The task is to find the share of Ga replaced by In that gives AlGa2SbAs2 (P3m1) a lattice parameter c of 10.550 Å within 0.030 Å. Each run is a PET-OMAD-S calculation in UPET. We can run the calculations at 0, 16.7, 66.7, 83.3 and 100 % and at no other setting.

I started at 66.7 %, which gives 10.467 Å. That is too low, and one run does not show which way to go, so the second run is at 16.7 %. It gives 10.183 Å. From the last two runs, a linear estimate lands at about 81 %. At 83.3 %, the closest setting available, the result is 10.544 Å. That is within the tolerance, so the search stops here.